The question is which of 11 crystals of space group Amm2 has a band gap of 0.4 eV, within 0.1 eV. I answer it by calculating the candidates one after another with PBE in CP2K.

Earlier calculations already provide the mean nearest-neighbour distance of each candidate. I list these values here.

```
candidate      mean nearest-neighbour distance (Å)
Li5PS4Cl2                                     2.25
Si5Ge3                                        2.39
TaVSi4                                        2.50
Ca3Ti2SnO9                                    1.99
Ni2Pd2PtRuSi3                                 2.37
ZrMoSi2Ge2                                    2.75
BaSn2PbO6                                     2.21
CrW2CN2                                       2.14
CaTi2SnO6                                     1.96
Zr2InTlO6                                     2.06
Ca2HfSnO6                                     2.11
```

Earlier results for crystals of space group Amm2 indicate that the band gap tends to be smaller when the mean nearest-neighbour distance is larger, so I chose candidates with this in mind. The first candidate is Li5PS4Cl2, with a band gap of 2.6 eV. Above target, so the next candidate is ZrMoSi2Ge2, with a larger mean nearest-neighbour distance of 2.75 Å. It gives 0.0 eV. Since the result is too low, I moved to TaVSi4, whose mean nearest-neighbour distance is smaller at 2.50 Å. The result is 0.0 eV. The value is too low. So the next pick is Si5Ge3, whose mean nearest-neighbour distance is smaller, at 2.39 Å. It gives 0.4 eV. This is the crystal I was looking for, so the search ends after four runs.